The biaxial strain in the (001) plane required for a set mean nearest-neighbour distance in MgZnO2 (P-4m2)

Exercise: at which biaxial strain in the (001) plane does the mean nearest-neighbour distance of MgZnO2 (P-4m2) reach 1.9903 Å, within 0.0009 Å? We answer this with optB88-vdW calculations in SIESTA. Consider only -1.2, 0, +1.2 and +2.4 %, since runs at any other setting are not possible here.

A first calculation at 0 % gives 1.9925 Å. The value so far is too high. Since stretching a crystal usually moves its atoms apart, the next setting is −1.2 %. It gives 1.9878 Å. The search ends without a setting that meets the target 1.9903 Å. The results for the neighbouring settings −1.2 % and 0 % bracket it, yet both lie outside the tolerance. Setting 0 % comes closest, with 1.9925 Å. By linear interpolation, the target would be reached at about −0.6 %.